The question is at which biaxial strain in the (11-20) plane the minimum direct gap of AlGaIn2O6 (R3) comes to 2.27 eV to within 0.01 eV. It is answered by calculations with PBEsol in ABINIT. The available settings are limited to 0, +0.5, +1 and +1.5 %, and each run uses one of these.

The first run is made at +1 % and gives 2.21 eV. The result lies below the target. A single run cannot indicate the direction of change, so a second is made at 0 %, returning 2.32 eV. Drawing a straight line through the two latest results puts the target near +0.45 %, so the next run is at +0.5 %. It gives 2.27 eV. At +0.5 %, with 2.27 eV, the target is met. The search took three runs.